We want to know the biaxial strain in the (10-10) plane for which the Fermi velocity of TiS (NiAs type) comes to 2.73 ×10⁵ m/s within 0.01 ×10⁵ m/s. Calculations with PBEsol, carried out in FLEUR, will tell us. The structures entering these calculations come from an earlier relaxation with r2SCAN. Only -2.4, -1.6, -0.8 and 0 % are available as settings for the runs, and any answer must be chosen from among them.

We begin with a run at -1.6 %, which gives 2.79 ×10⁵ m/s. This is too high, and from a single run we cannot tell which way to go, so we make a second run at -0.8 %. It gives 2.76 ×10⁵ m/s. A linear estimate from the last two runs puts the target at roughly 0.00 %. The nearest setting available is 0 %, which gives 2.73 ×10⁵ m/s. The value 2.73 ×10⁵ m/s at 0 % meets the target, so we stop here, having made three runs.

The table below lists every run described above, in the order in which it was carried out.

| strain (%) | mean Fermi velocity (×10⁵ m/s) |
|---|---|
| -1.6 | 2.79 |
| -0.8 | 2.76 |
| 0 | 2.73 |